# The biaxial strain in the (001) plane at which SrNbCrPbO6 (F-43m) reaches a target density

At which biaxial strain in the (001) plane does the density of SrNbCrPbO6 (F-43m) come to 7.023 g/cm³, within 0.010 g/cm³? We determine this with PET-OMat-S in UPET. Only the settings -2.25, -1.5, -0.75 and 0 % are open to calculation.

Our first run uses 0 % and returns 6.876 g/cm³. So far the result is too low, and stretching a crystal usually lowers its density. The search therefore continues with -0.75 % and obtains 6.946 g/cm³. A straight line through the last two runs reaches the target at about -1.58 %. The nearest available setting is -1.5 %, and it gives 7.016 g/cm³. With this value inside the tolerance, no further run is needed.